Crystals of three elements: screening by band gap

Target: a band gap of 1.249 eV (within 0.100 eV) among 10 crystals of three elements. Candidates are calculated one at a time with HLE16 using VASP. The crystal structures were relaxed beforehand with r2SCAN+D3(BJ).

For every candidate the mean atomic mass is available beforehand:

```json
[
  {"candidate": "H8C13O (P2/c)", "mean atomic mass (u)": 8.2},
  {"candidate": "Bi2SeO5 (Aem2)", "mean atomic mass (u)": 72.1},
  {"candidate": "H8C13S (P2/c)", "mean atomic mass (u)": 8.9},
  {"candidate": "AlIn7Se8 (Cm)", "mean atomic mass (u)": 91.4},
  {"candidate": "AlIn7Te8 (Cm)", "mean atomic mass (u)": 115.7},
  {"candidate": "AsPTe3 (P2/m)", "mean atomic mass (u)": 97.7},
  {"candidate": "AlIn7S8 (Cm)", "mean atomic mass (u)": 68.0},
  {"candidate": "InH2N (P3m1)", "mean atomic mass (u)": 32.7},
  {"candidate": "AlH2N (P3m1)", "mean atomic mass (u)": 10.8},
  {"candidate": "TeH8C13 (P2/c)", "mean atomic mass (u)": 13.3}
]
```

The candidates are crystals of three elements. Earlier results for crystals of three elements indicate that a higher mean atomic mass mostly comes with a smaller band gap, and this guides which candidate is tried.

A first calculation for AsPTe3 yields 0.277 eV.

The next candidate, Bi2SeO5, has a lower mean atomic mass of 72.1 u and gives 3.759 eV.

A straight line through the last two results puts the target at a mean atomic mass of about 90.6 u. AlIn7Se8 comes nearest among those left (91.4 u) and gives 1.263 eV.

This crystal is the one that was looked for. No further candidates are checked.